Calculations with HSE06@PBE in GPAW were used to find the biaxial strain in the (0001) plane at which Zn2Cd2SeS3 (P3m1) has a band gap of 1.63 eV, within 0.02 eV. Before these calculations, the structures were relaxed with PBEsol, which is a different method. The accessible settings are restricted to -3, -1.5, 0, +1.5 and +3 %.

The first run, at 0 %, gave 1.72 eV. The value was too high, but one run cannot show the direction. We therefore ran a second calculation at +1.5 % and obtained 1.77 eV. A linear estimate from the last two runs places the target near -2.7 %. We used the nearest available setting, -3 %, and obtained 1.51 eV. The last two runs define a straight line that meets the target at roughly -0.9 %. The nearest setting we could use was -1.5 %, and it gave 1.63 eV. This meets the tolerance. In total, the search required four runs.